We have 12 crystals that contain aluminium and want the one whose formation energy is -1.39 eV/atom, give or take 0.05 eV/atom. Each candidate is calculated separately with PBEsol in VASP.

Earlier calculations give the following volumes per atom for the candidates:

```
candidate            volume per atom (Å³)
Al3BAs2N2 (Pmm2)                    13.63
AlGa2In3As6 (P-4m2)                 25.37
Al2CoNi (P3m1)                      12.57
Sc3Al2GaN6 (P3m1)                   12.44
GdAl3Ag (I4mm)                      19.48
Ta2AlCu (P4/mmm)                    15.47
TiAlCoIr (P4mm)                     13.05
AlIn5As5P (Pm)                      26.77
Al4As3P (I-42m)                     22.28
Al4BSb2As3 (Imm2)                   23.19
AlBiO3 (I4/mcm)                     10.67
Al4CoNiAg2 (I4mm)                   13.64
```

Looking at earlier results for crystals that contain aluminium, the ones with a larger volume per atom mostly show a higher formation energy, so the volume per atom serves as a guide in the choice. For Al2CoNi, the first one tried, the formation energy is -0.12 eV/atom. Too high. A smaller volume per atom should help, so AlBiO3 is next, with a volume per atom of 10.67 Å³, and it gives -2.19 eV/atom. A straight line through the last two results puts the target at a volume per atom of about 11.40 Å³. Of the remaining candidates, Sc3Al2GaN6 comes nearest (12.44 Å³), and it gives -1.42 eV/atom. So this crystal is the one, found after three runs.